Calculations with PBEsol in VASP are used to find which of 14 germanium-doped crystals has a maximum gap near the Fermi level of 3.50 eV. Candidates are taken one by one, and a deviation of up to 0.10 eV is accepted.

Known values of the distance to the site's neighbours, from earlier calculations, are listed for each candidate below.

```
candidate    crystal structure                                                                defect  mean distance to neighbours (Å)
C                      diamond                                            Ge-doped, cell of 54 atoms                           1.7692
ScAlIn2O6                   R3                                            Ge-doped, cell of 40 atoms                           1.9491
SiN2                      Pa-3                                            Ge-doped, cell of 24 atoms                           1.9729
AlGaO3                      Cm                                            Ge-doped, cell of 30 atoms                           2.0435
Si5SnN8                     Pm                                            Ge-doped, cell of 28 atoms                           1.8691
Si                    P6_3/mmc  Ge-doped, −1.5% biaxial strain in the (0001) plane, cell of 36 atoms                           2.3681
ZnHgSiSe4                  I-4                                            Ge-doped, cell of 35 atoms                           2.3910
GaBP2                     P3m1                                            Ge-doped, cell of 36 atoms                           2.2812
Ga3As2P                   P3m1                                            Ge-doped, cell of 36 atoms                           2.4205
Al2InAsP2                 P3m1                                            Ge-doped, cell of 24 atoms                           2.4348
Al7Sb3As2P2                R3m                                            Ge-doped, cell of 42 atoms                           2.4566
AlGa2As3                  P3m1                                            Ge-doped, cell of 24 atoms                           2.4402
ScAlO3                     R32                                            Ge-doped, cell of 40 atoms                           2.0734
ScAlN2                    C2/m                                            Ge-doped, cell of 32 atoms                           2.3990
```

In germanium-doped crystals, as earlier results show, the maximum gap near the Fermi level mostly falls as the distance to the site's neighbours rises: a larger distance to the site's neighbours goes with a smaller maximum gap near the Fermi level. This guides the search.

The search starts with Ge-doped ScAlIn2O6, which gives 2.44 eV.

That is too low, so the next candidate has a smaller distance to the site's neighbours: Ge-doped C, with 1.7692 Å. It gives 3.54 eV.

This crystal meets the target, which ends the search after two runs.